Adjusting the biaxial strain in the (001) plane until FeNi (P4/mmm) has the wanted density

I search for the biaxial strain in the (001) plane that gives FeNi (P4/mmm) a density of 8.33 g/cm³, within 0.01 g/cm³. The runs use PBE in VASP. The available runs cover -0.5, 0, +0.5 and +1 %, with nothing in between.

At 0 %, the first run comes out at 8.41 g/cm³. At this point the result is too high, and stretching a crystal usually lowers its density. That points to +1 %, and the run there gives 8.33 g/cm³. That result is close enough to 8.33 g/cm³, and the search ends after two runs.